**Search among crystals that contain tellurium for a given effective electron mass**

The question is which of 13 crystals that contain tellurium reaches an effective electron mass of 1.596 mₑ, with a tolerance of 0.020 mₑ. Candidates are calculated individually with optB88-vdW in CP2K 2026.2. The crystal structures were relaxed with PBE+D3(BJ) before these calculations. The table lists the band gap of each candidate, taken from earlier calculations.

\begin{tabular}{lr}
\hline
candidate & band gap (eV) \\
\hline
WMoTe2Se2 (P3m1) & 0.663 \\
ScSbTeSe2 (R3m) & 0.547 \\
Sb8Te3Se9 (Pm) & 0.527 \\
W2TeSe3 (P2\_1/m) & 0.706 \\
Sb2Te3 (Pnma) & 0.341 \\
MgCdTe2 (R3m) & 1.201 \\
W2TeSe3 (Pmm2) & 0.816 \\
Bi2Sb2Te4SeS (Cm) & 0.344 \\
Hf3TeSe2S3 (P31m) & 0.400 \\
W2TeS3 (Imm2) & 0.374 \\
CdMoTeO6 (P-42\_1m) & 3.053 \\
W2Te3Se (P-6m2) & 0.401 \\
W4Te3S5 (Cm) & 0.676 \\
\hline
\end{tabular}

For crystals that contain tellurium, earlier results link a larger band gap with a larger effective electron mass in most cases. Candidates are picked on that basis.

The first candidate is W2TeSe3 (P2_1/m), with an effective electron mass of 0.575 mₑ.

To bring the value up, CdMoTeO6 is calculated next, with a larger band gap of 3.053 eV. It yields 1.593 mₑ.

This crystal meets the target, which ends the search.